# PbTe (rock salt): minimum direct gap against thickness of a film with (110) faces

Question: at which thickness of a film with (110) faces does the minimum direct gap of PbTe (rock salt) reach 1.75 eV, within 0.03 eV? We answer this with HSE06@PBE calculations in GPAW. Before these calculations, all structures had been relaxed with PBE. Only the settings 4.6, 9.3, 13.9 and 18.6 Å are available for runs.

Starting point: 18.6 Å. This gives 1.26 eV. Run one sat at the edge of the available settings. The value it gave was too low. So the search can only move one way from here. Next up is 9.3 Å, which gives 1.48 eV. The last change helped but did not reach the target. We go further, to 4.6 Å, and get 1.77 eV. This meets the target. At 4.6 Å, the value is 1.77 eV, after three runs in total.